Using PBEsol in VASP 6.6.1, we look for the pressure that brings the lattice parameter c of SiGe2 (Imm2) to 5.49 Å, with a tolerance of 0.01 Å. The available settings are limited to 0, 2, 4 and 8 GPa.

The first calculation is done at 2 GPa. It comes out at 5.53 Å. Our current value is too high, and pressure usually shortens the lattice parameters. The search therefore moves to 4 GPa, which gives 5.49 Å. The result falls within the tolerance, so the search is finished after two runs.